# The density of crystals of space group R-3m that contain nitrogen and how to select by it

Which of 8 crystals of space group R-3m that contain nitrogen has a density of 7.600 g/cm³, to within 0.200 g/cm³? We calculate the density for one candidate at a time, using r2SCAN in VASP 6.6.1.

For each candidate we already know the mean atomic mass, as shown in the following table.

```
candidate  mean atomic mass (u)
Pb2IN                    138.83
Ti5CN4                    30.74
BaZrN2                    64.14
Hf5B4N                    94.97
ScAl2GeNO                 33.59
Ca3MgC4N8                 19.04
TaAgN2                    79.21
ScInN2                    46.95
```

The search is guided by a trend seen in earlier results for crystals of space group R-3m that contain nitrogen. In these, the ones with a higher mean atomic mass mostly have a higher density as well. First we calculate TaAgN2 and obtain a density of 9.765 g/cm³. The value lies above the target, so the next candidate should have a lower mean atomic mass. We take ScInN2, with 46.95 u, and obtain 6.459 g/cm³. Joining the last two results by a straight line, we expect the target near a mean atomic mass of 58.08 u. The closest remaining candidate is BaZrN2, at 64.14 u, which yields 6.688 g/cm³. We now check whether any candidate remains worth computing. The results collected so far, interpreted through the rule that guided the search, indicate that the wanted crystal has a mean atomic mass between 64.14 u and 79.21 u. Among the untried candidates there is none with a mean atomic mass in that range, so the search for 7.600 g/cm³ ends here after three runs. The closest value we reached was 6.688 g/cm³, belonging to BaZrN2.